### Determination of the biaxial strain in the (010) plane that sets the strain normal to the plane of Cd3TeSe2 (Cmc2_1)

At which biaxial strain in the (010) plane does the strain normal to the plane of Cd3TeSe2 (Cmc2_1) come to -1.43 %, to within 0.20 %? Calculations with bond-order in LAMMPS are used to find out. Settings other than -2, -1, +1 and +2 % cannot be run.

The first run, at -2 %, gives 1.66 %. So far the value is too high. It is known that a crystal that is stretched in a plane usually gets thinner across it. The next setting is therefore -1 %, which gives 0.87 %. The linear estimate is +1.9 %. The next run is therefore at +2 %, and it gives -1.54 %. The result is within the tolerance, so no further runs are needed. Total: three runs.

The following table lists all runs in chronological order.

| strain (%) | normal strain (%) |
|---|---|
| -2 | 1.66 |
| -1 | 0.87 |
| 2 | -1.54 |